Find the biaxial strain in the (0001) plane for which the shear modulus of ScAlN2 (R-3m) equals 171.2 GPa, within 1.0 GPa. The calculations use PBEsol and run in Quantum ESPRESSO. A calculation is possible at -2.4, -1.6, -0.8 and 0 %, but at no other setting.

The first setting is 0 %. The value there is 164.1 GPa. Step 2. The value from the first run is too low. That run used an end setting, so all remaining settings lie on one side of it. We take −1.6 % next. The result is 179.2 GPa. The last two runs define a straight line. On it, the target lies at roughly −0.75 %. The closest setting we can use is −0.8 %, which gives 171.8 GPa. This value is close enough to the target of 171.2 GPa. The search stops here.